## Data for AlIn3Cd2O8 (R-3m): volume per atom against biaxial strain in the (0001) plane

Calculations with PET-MAD-S 1.6 in UPET were used to determine the biaxial strain in the (0001) plane at which the volume per atom of AlIn3Cd2O8 (R-3m) reaches 13.11 Å³, within 0.03 Å³. No settings other than 0, +1.2, +2.4 and +3.6 % were considered in the calculations.

At 0 %, the first run yields 12.95 Å³. The next run used +2.4 %, which gave 13.29 Å³. This setting was chosen on the side indicated by physics, since stretching a crystal usually gives it more volume and the preceding value was too low. The target is estimated at about +1.1 % by a straight line through the two latest runs. The nearest setting that can be used is +1.2 %, and it gives 13.12 Å³. The deviation from the target is within the tolerance. The search was therefore closed.